## Screening films that contain niobium for a target density of states near the Fermi level

Goal: among 11 films that contain niobium, find one with a density of states near the Fermi level of 0.856 states/eV per atom within 0.030 states/eV per atom. Each candidate is calculated in turn with PBEsol using VASP 6.6.1. Listed below is the mean nearest-neighbour distance for each candidate, taken from earlier calculations.

\begin{tabular}{lrrr}
\hline
candidate & crystal structure & film & mean nearest-neighbour distance (Å) \\
\hline
NbWMo(100) & Fmm2 & 7.9 Å & 2.5753 \\
NbPS(001) & Immm & 17.9 Å & 2.4391 \\
NbCrC2(001) & – & 9 Å, Cr at the surface & 2.0411 \\
NbSiC2(11-20) & P6\_3mc & 4.8 Å & 1.8776 \\
Ta3Nb2C5(001) & – & 11 Å, Nb at the surface & 2.1739 \\
NbVS4(100) & Cmmm & 4.1 Å & 2.3255 \\
NbIrSi(001) & Pnma & 10.9 Å & 2.4701 \\
Ti3Nb3S2O10(100) & – & 10 Å, S at the surface & 2.0046 \\
NbFe2(10-10) & P6\_3/mmc & 4.1 Å & 2.4268 \\
TiNbAlC(11-20) & P-3m1 & 6.1 Å & 2.2132 \\
NbN(10-10) & NiAs type & 7.5 Å & 2.1510 \\
\hline
\end{tabular}

The choice is guided by earlier results for films that contain niobium: where the mean nearest-neighbour distance is larger, the density of states near the Fermi level is mostly higher too.

The first candidate is TiNbAlC(11-20), and its density of states near the Fermi level comes out as 0.719 states/eV per atom. Below target, so the search moves to a larger mean nearest-neighbour distance: NbFe2(10-10) at 2.4268 Å gives 1.450 states/eV per atom. From the last two results, a straight line points to a mean nearest-neighbour distance near 2.2532 Å. Running NbVS4(100), at 2.3255 Å, gives 0.876 states/eV per atom. With a result matching 0.856 states/eV per atom, this crystal is the one looked for. It took three runs.